### Density of Si3N4 (I-43d) as a function of biaxial strain in the (001) plane

This search finds the biaxial strain in the (001) plane that brings the density of Si3N4 (I-43d) to 3.397 g/cm³, with a tolerance of 0.007 g/cm³. All runs were done with PBE in VASP. For this question, the choice is limited to 0, +1, +2 and +3 %, since those are the only settings at which runs are possible.

Run 1 is at 0 % and yields 3.412 g/cm³. At this point the result is too high. It is known that stretching a crystal usually lowers its density. Following that, the next run uses +2 %, and the value there is 3.346 g/cm³. Between 0 % and +2 % the value crosses the target, so we run at +1 % and get 3.379 g/cm³. No setting meets the tolerance. The target of 3.397 g/cm³ lies between the results for 0 % and +1 %, which are neighbours among the available settings, but neither is close enough. The closest is 0 %, at 3.412 g/cm³. A straight line between the two results reaches the target at about +0.5 %.